We search among 9 crystals that contain silver for a crystal with a formation energy of 0.1416 eV/atom, within 0.0200 eV/atom. We calculate the formation energy for one candidate at a time with PBEsol in GPAW. The table below gives the volume per atom of every candidate from earlier calculations.

```
candidate      structure  volume per atom (Å³)
GaAgSeS       I2_12_12_1                 22.73
In2CuAg             Pmm2                 18.59
K4AgAuAs2           C2/m                 28.74
InCuAg              P3m1                 17.02
AgAuPd2          Heusler                 15.82
Ag2HgSn            F-43m                 20.22
Sc2HfNbAg4          Pmm2                 18.29
CoCuAgSn           F-43m                 14.69
NaSc2AgTe3Se      P4/mmm                 24.32
```

The choice of candidates follows a trend seen in earlier results for crystals that contain silver. In these, a larger volume per atom usually comes with a lower formation energy.

For In2CuAg, the first candidate, the calculation gives 0.0874 eV/atom.

To bring the value up, we move to Sc2HfNbAg4, which has a smaller volume per atom (18.29 Å³). Its result is −0.0222 eV/atom.

The result for Sc2HfNbAg4 moves away from the target, against the rule of thumb, so the volume per atom is not all that counts. We continue the search. To bring the value up, we move to InCuAg, which has a smaller volume per atom (17.02 Å³). Its result is 0.1346 eV/atom.

The value matches the target of 0.1416 eV/atom within the tolerance, so this crystal ends the search after three runs.